# Crystals of space group Cm screened for a given minimum direct gap

Among 14 crystals of space group Cm, we looked for a crystal with a minimum direct gap of 0.791 eV, within 0.050 eV. Each candidate was calculated separately with PBE in GPAW 26.7.0. Before these calculations, the structures were relaxed with rev-vdW-DF2. Before the search, the mean atomic mass of every candidate was already known. The values are listed here.

| candidate | mean atomic mass (u) |
|---|---|
| ZnSn7O8 | 64.0 |
| YAl3B2N6 | 23.0 |
| Al3GaB2N6 | 21.4 |
| Mo4Te2SeS5 | 73.2 |
| Al3InB2N6 | 25.1 |
| GeSn3O4 | 61.6 |
| ZnSn7Se8 | 95.5 |
| W4Te7S | 138.4 |
| ZnSn3O4 | 60.7 |
| Sn2BiSb3Te8 | 130.9 |
| ZnPb3O4 | 93.9 |
| CdSn3O4 | 66.6 |
| PtSn2Se5S | 95.5 |
| Mo4Te7S | 109.1 |

Previous results for crystals of space group Cm pointed to a smaller minimum direct gap in those with a higher mean atomic mass, and this served as the guide for the search.

The search began with PtSn2Se5S. Its minimum direct gap was calculated as 0.869 eV.

The result was above the target, and we moved to a higher mean atomic mass with Mo4Te7S (109.1 u), which gave 0.794 eV.

This was the crystal we had been looking for, and the search ended there.